## Which of the crystals of three elements reaches a target maximum zone-centre phonon frequency without LO shift

The question is which of 13 crystals of three elements has a maximum zone-centre phonon frequency without LO shift of 670.0 cm⁻¹, within 30.0 cm⁻¹. To answer it, the maximum zone-centre phonon frequency without LO shift is calculated with GFN1-xTB in tblite, one candidate after the other. Earlier calculations give the volume per atom for every candidate, as shown in the table.

\begin{tabular}{lr}
\hline
candidate & volume per atom (Å³) \\
\hline
Al2In3P5 (I-4m2) & 24.377 \\
Al8AsP7 (Cm) & 21.447 \\
Si3GeSn2 (Imm2) & 25.510 \\
Al2AsP (R-3m) & 16.795 \\
MgAg6Cl8 (Fm-3m) & 22.173 \\
CdAg6Cl8 (Fm-3m) & 22.465 \\
Al5As2P3 (Imm2) & 21.469 \\
Si5PbN8 (Pm) & 12.345 \\
Si4GeC5 (P3m1) & 11.480 \\
Ga5In2As7 (R3m) & 24.430 \\
Si5GeC2 (Cm) & 16.139 \\
InB3N4 (P-43m) & 8.201 \\
TiSi4C5 (I-4m2) & 11.300 \\
\hline
\end{tabular}

Among crystals of three elements, a larger volume per atom mostly goes with a lower maximum zone-centre phonon frequency without LO shift, according to earlier results. The search uses this to choose the next candidate.

The first candidate is Si4GeC5, and its maximum zone-centre phonon frequency without LO shift comes out as 768.0 cm⁻¹.

The result lies above the target. The next candidate therefore has a larger volume per atom: Si5PbN8, at 12.345 Å³, which gives 967.8 cm⁻¹.

For Si5PbN8, the result moved away from the target. This shows that the volume per atom is not the whole story. The search goes on from here. Since the value is too high, we turn to Al8AsP7, with a larger volume per atom of 21.447 Å³. The result is 389.1 cm⁻¹.

A linear estimate from the last two results places the target near a volume per atom of 17.029 Å³. The closest remaining candidate is Al2AsP (16.795 Å³), which yields 272.9 cm⁻¹.

The result for Al2AsP moved away from the target, against the rule of thumb, so the volume per atom does not account for everything. The search goes on. To bring the value up, the search moves to a smaller volume per atom. With 16.139 Å³, Si5GeC2 is chosen, and it gives 684.1 cm⁻¹.

With this result, the search has found its crystal after five runs.